In this exercise we ask at which shear strain between [010] and [001] the mean nearest-neighbour distance of NbB (Cmcm) reaches 2.1283 Å, within 0.0010 Å. We answer it with PBEsol calculations in the unnamed plane-wave code. For this exercise, a calculation can be done at 0, +1.12, +2.25 and +3.38 %, but not in between or beyond these values.

Our first try is at 0 %, and it comes out at 2.1362 Å.

We began at one end of the range and got a value above the target. The search can only continue in one direction now. Trying +2.25 % gives 2.1217 Å.

From the last two results, a straight line suggests about +1.2 %. So we try +1.12 %, the nearest available setting. The result is 2.1289 Å.

This meets the target of 2.1283 Å within the tolerance, which took three runs in all.